Worked example: choosing among films that contain aluminium by electron affinity

We want to find, among 14 films that contain aluminium, a crystal with an electron affinity of 4.37 eV, allowing 0.07 eV either way. The electron affinity is calculated one candidate after another with LDA in CP2K. The crystal structures used here had been relaxed beforehand with another method, PBEsol.

We start from what earlier calculations have already established, namely the band gap of each candidate, given in the table that follows.

```
candidate,crystal structure,film,band gap (eV)
Al2GaAs3(100),I-4m2,4.0 Å,1.751
AlGa3As2P2(11-20),R3m,7.9 Å,1.050
AlIn2P2N(11-20),P3m1,7.7 Å,0.883
YAl2N3(110),Cmc2_1,10.0 Å,2.091
Al2Ga2InAs5(11-20),R3m,8.1 Å,1.022
AlBN2(010),Pmc2_1,5.0 Å,1.997
Al4GaP5(100),Imm2,5.8 Å,0.302
AlInP2(11-20),P3m1,14.0 Å,1.198
AlInSbAs(11-20),P3m1,8.7 Å,1.158
Sc2Al2InN5(100),C2/m,13.2 Å,0.341
Al2GaIn3As3P3(010),Cm,18.4 Å,1.025
GaAlN2(11-20),R-3m,8.8 Å,0.467
Sc3AlInN5(110),I4mm,4.4 Å,0.680
AlHO2(010),Pnma,7.1 Å,3.875
```

Earlier results for films that contain aluminium show that band gap and electron affinity mostly move in opposite directions, so that a larger band gap tends to go with a smaller value of electron affinity. We use this to guide the choice among the candidates.

The first candidate is AlIn2P2N(11-20), and its electron affinity comes out as 4.67 eV.

This is too high, so we turn to a crystal with a larger band gap: AlInSbAs(11-20), whose band gap is 1.158 eV. It gives 4.03 eV.

The straight line through the two latest results meets the target at a band gap of about 1.012 eV. Among the remaining crystals Al2Ga2InAs5(11-20), with 1.022 eV, is closest, and its result is 4.15 eV.

We now check whether any candidate remains worth computing. The results collected so far, interpreted through the rule that guided the search, indicate that the wanted crystal has a band gap between 0.883 eV and 1.022 eV. Among the untried candidates there is none with a band gap in that range, so the search for 4.37 eV ends here after three runs. The closest value we reached was 4.15 eV, belonging to Al2Ga2InAs5(11-20).